## Picking a crystal with a given density from crystals of three elements

This search goes through 14 crystals of three elements to find one with a density of 7.7 g/cm³, within 0.2 g/cm³. The density is calculated for one candidate at a time, using PET-OMat-S in UPET.

The table below gives the mean atomic mass of each candidate, which is known beforehand.

| candidate | mean atomic mass (u) |
|---|---|
| Fe2CoPt5 (I4/mmm) | 143.3 |
| Sr3Ru2S7 (C2/m) | 57.5 |
| Ti4CN3 (I4/mmm) | 30.7 |
| TiMoN (I-4m2) | 52.6 |
| Li8Te3S (Pm-3m) | 39.2 |
| AlGaS3 (Cc) | 38.6 |
| Ca2PbN2 (I4/mmm) | 63.1 |
| LiAlGe (I4_1md) | 35.5 |
| CoNi3Si2 (P-3m1) | 48.5 |
| Ge3SnC4 (Pm) | 48.1 |
| Mn2SiGe (P2_1) | 52.6 |
| MnInO3 (P6_3/mmc) | 43.6 |
| GePb4C3 (P-4m2) | 117.2 |
| Cd4Te3Se (P6_3mc) | 113.9 |

The choice is guided by a trend seen in earlier results for crystals of three elements: the ones with a higher mean atomic mass mostly have a higher density.

First up is Sr3Ru2S7, with a density of 4.4 g/cm³. Too low, so the next candidate should have a higher mean atomic mass. We take Cd4Te3Se (113.9 u) and get 5.5 g/cm³. To bring the value up, we choose a crystal with a higher mean atomic mass, namely Fe2CoPt5 (143.3 u). The result is 16.6 g/cm³. From the last two results, a straight line suggests a mean atomic mass of about 119.7 u. Among the remaining crystals, GePb4C3 with 117.2 u is closest. It gives 8.7 g/cm³. We stopped here without a match. Going by the results so far and the rule we searched with, the crystal we want should have a mean atomic mass between 113.9 u and 117.2 u, but none of the untried candidates falls in that range. The closest we got was GePb4C3, at 8.7 g/cm³.